Which of 13 crystals of space group Cm has a formation energy of −1.5478 eV/atom, within 0.0600 eV/atom? We calculate the formation energy with SevenNet-l3i5 in SevenNet, one candidate at a time.

Each candidate comes with a known mean atomic mass, listed here:

```
candidate      mean atomic mass (u)
Al3GaIn2As3N3                 53.92
In8PN7                        65.47
Al3SbAs2                      58.76
Na4SiGeS4O2                   29.41
AlGa2In2As2P3                 63.88
AlGa5PN5                      39.72
In3SbAs2                     102.68
Sc2Ge2Te4S                    86.40
Mg3ZnSe4                      56.77
Bi5SbAs6                     134.68
Ga3SbAs2                      80.13
Sc2TiSiO7                     25.26
In7SbAs2P4                    85.66
```

To choose, we use what earlier results show for crystals of space group Cm. Those with a higher mean atomic mass mostly have a higher formation energy as well. First candidate: AlGa5PN5. Its formation energy is −0.4557 eV/atom. This is too high, so we go to a crystal with a lower mean atomic mass. That is Sc2TiSiO7, with 25.26 u. Its result is −3.2244 eV/atom. Using a straight line through the last two results, we aim for a mean atomic mass near 34.02 u. The best match left is Na4SiGeS4O2, at 29.41 u. It gives −1.3407 eV/atom. After three runs, the search stops here without a match. The results so far, read together with the rule that guided the search, put the wanted mean atomic mass between 25.26 u and 29.41 u. None of the untried candidates falls in that range. The closest result was for Na4SiGeS4O2, at −1.3407 eV/atom.